The aim is to find, among 11 crystals of space group P1, one with a formation energy of -3.030 eV/atom within 0.070 eV/atom. Candidates are calculated one after the other with PBEsol in SIESTA. The mean nearest-neighbour distance of each candidate, known from earlier calculations, is listed below.

| candidate | mean nearest-neighbour distance (Å) |
|---|---|
| Pd2As3P | 2.362 |
| ZnCu2SnSe3S | 2.358 |
| Ga3In3As5P | 2.492 |
| Co2NiPdSi4 | 2.348 |
| Ni2PtRuSi2Ge2 | 2.360 |
| MgZnSn6O8 | 2.110 |
| LuScSiGeO7 | 1.772 |
| Si4Ge6SnPb | 2.446 |
| Mg2Zn2SeS3 | 2.394 |
| Mg3ZnCd2O6 | 2.003 |
| AlGa7C2O8 | 1.877 |

For crystals of space group P1, earlier results indicate that the formation energy is mostly higher where the mean nearest-neighbour distance is larger. The choice of candidates follows this.

A first calculation for Mg3ZnCd2O6 gives -2.047 eV/atom.

The value is too high, so we turn to LuScSiGeO7, whose mean nearest-neighbour distance is smaller at 1.772 Å. Its result is -3.060 eV/atom.

With a result inside the tolerance, this is the crystal sought, found after two runs.